Which of 10 crystals of space group Cm that contain arsenic has a maximum zone-centre phonon frequency without LO shift of 299 cm⁻¹, within 9 cm⁻¹? Candidates are calculated one at a time with SevenNet-0 in SevenNet.

Volumes per atom for each candidate, from earlier calculations:

| candidate | volume per atom (Å³) |
|---|---|
| AlGaInAs3 | 25.53 |
| Al2In3BAs6 | 24.43 |
| Al3In3Sb4As2 | 30.58 |
| In4AsP3 | 27.03 |
| Al2Ga2Sb3As | 28.29 |
| Al4AsP3 | 21.46 |
| Al7As2P3N2 | 17.77 |
| Al3SbAsP | 24.26 |
| AlIn2As3 | 27.49 |
| AlGa2AsP2 | 21.70 |

For crystals of space group Cm that contain arsenic, past results show a larger volume per atom usually together with a lower maximum zone-centre phonon frequency without LO shift. Candidates are picked accordingly. The search starts with AlGa2AsP2, whose maximum zone-centre phonon frequency without LO shift comes out at 387 cm⁻¹. With the value too high, AlGaInAs3 comes next for its larger volume per atom of 25.53 Å³, and it gives 302 cm⁻¹. This is the crystal we were looking for, so the search stops here.